For CaCdPtSn (Amm2), the question is which biaxial strain in the (010) plane gives a volume per atom of 23.5 Å³ within 0.1 Å³. Each run is a MACE-MPA-0 calculation in MACE 0.3.16. Calculations are available only at -3, -1.5, 0, +1.5 and +3 %.

First run: 0 %, giving 22.8 Å³. The value so far is too low. Since stretching a crystal usually gives it more volume, the next run uses +3 %, which gives 23.4 Å³. The result lies within the tolerance, and the search stops here.